**ZrMoO5 (Pm): adjusting biaxial strain in the (010) plane to reach a set density**

At what biaxial strain in the (010) plane does ZrMoO5 (Pm) have a density of 4.82 g/cm³, within 0.02 g/cm³? PBEsol runs in VASP 6.6.1 are used to find out. The available settings are -2, -1, 0, +1 and +2 %, and nothing in between can be run.

The first run, at 0 %, gives 4.68 g/cm³. Because stretching a crystal usually lowers its density, a value that is too low calls for a move toward -1 %. There the result is 4.77 g/cm³. From the last two runs, a linear estimate gives roughly -1.6 %. -2 % is the nearest setting on offer, and it yields 4.86 g/cm³. The search ends without a match. Between the neighbouring settings -2 % and -1 % the target of 4.82 g/cm³ is crossed, yet both results miss the tolerance. -2 % comes closest, at 4.86 g/cm³. Linear interpolation puts the target near -1.6 %.

The table gives every run, in order of execution.

| strain (%) | density (g/cm³) |
|---|---|
| 0 | 4.68 |
| -1 | 4.77 |
| -2 | 4.86 |